**Pressure and the lattice parameter b of AlIn2Sb2As (Imm2)**

The aim was to find the pressure that brings the lattice parameter b of AlIn2Sb2As (Imm2) to 13.2133 Å, within 0.0200 Å. I calculated it with PBE+D4 in CP2K. I can only run the calculation at the following settings: 0, 1.5, 3 and 4.5 GPa.

At 0 GPa, the first run gives 13.3446 Å. The current value is too high. From physics, pressure usually shortens the lattice parameters. The next setting is therefore 3 GPa, and there the value is 13.1149 Å.

Drawing a straight line through the last two points puts the target at about 1.7 GPa. At 1.5 GPa, the closest available setting, the result is 13.2201 Å. With this result the search is finished, after three runs in total.